Which of the films that contain silver has the wanted ionisation energy

The target is an ionisation energy of 6.13 eV, within 0.06 eV. There are 8 films that contain silver to choose from. Candidates are calculated one by one, using LAK in VASP. The crystal structures were relaxed beforehand with PBE.

Each candidate's band gap comes from an earlier calculation. The table gathers these values.

| candidate | crystal structure | film | band gap (eV) |
|---|---|---|---|
| CuAgS(010) | Cmcm | 6.8 Å | 0.99 |
| InAgSe2(110) | I-42d | 4.4 Å | 2.24 |
| K2TaAgS4(010) | Fddd | 10.1 Å | 2.08 |
| Ag2CO3(001) | P2_1/m | 5.0 Å | 1.82 |
| Ag2O(111) | Pn-3m | 11.1 Å | 0.63 |
| Ag2SO4(001) | Fddd | 9.2 Å | 1.87 |
| Li4AgCl5(100) | I4/mmm | 7.5 Å | 3.72 |
| NaAgCl2(110) | – | 8 Å, Ag at the surface | 2.77 |

Among films that contain silver, a larger band gap mostly goes with a higher ionisation energy. Earlier results show this. We use it to pick the next candidate.

Ag2O(111) is calculated first. The result is 5.25 eV.

That is too low. So the next crystal should have a larger band gap. The choice is Ag2CO3(001), with a band gap of 1.82 eV. It gives 6.08 eV.

The value lies within the tolerance. The crystal we wanted has been found.